Here I look among 8 films with (10-10) faces that contain tellurium for one with a work function of 4.577 eV within 0.020 eV, calculating each candidate in turn with PBEsol in Quantum ESPRESSO 7.5.

Here is the mean nearest-neighbour distance of each candidate as known from earlier calculations.

```
candidate        crystal structure                     film  mean nearest-neighbour distance (Å)
CrPtTe2(10-10)               P-3m1                   10.9 Å                               2.7193
Pd3Te4S2(10-10)                  –   10 Å, S at the surface                               2.5535
PdTe2(10-10)                     –  10 Å, Te at the surface                               2.6511
NiTe(10-10)              NiAs type                   10.3 Å                               2.5765
Ni3P2Te4(10-10)                  –   10 Å, P at the surface                               2.3842
MnPdTe2(10-10)               P-3m1                   14.3 Å                               2.7435
PdTe(10-10)              NiAs type                   10.8 Å                               2.7441
HgTe(10-10)                 P3_221                    9.1 Å                               2.7696
```

In earlier results for films with (10-10) faces that contain tellurium, the work function is mostly smaller when the mean nearest-neighbour distance is larger. This tells me which candidate to try.

First I calculate PdTe2(10-10): 4.856 eV. The result is above the target. Next I try HgTe(10-10), whose mean nearest-neighbour distance is larger (2.7696 Å), and obtain 4.476 eV. The straight line through the last two results crosses the target at a mean nearest-neighbour distance of about 2.7381 Å. I therefore calculate MnPdTe2(10-10) (2.7435 Å), which gives 4.841 eV. A straight line through the last two results puts the target at a mean nearest-neighbour distance of about 2.7624 Å. Of the crystals left, PdTe(10-10) comes nearest (2.7441 Å), and it gives 4.797 eV. I made four runs in total. Taken together with the guiding rule, they narrow the mean nearest-neighbour distance of the wanted crystal to the range between 2.7441 Å and 2.7696 Å. Among the candidates still untried, none has a mean nearest-neighbour distance there, so I end the search without a result. The closest value was 4.476 eV, for HgTe(10-10).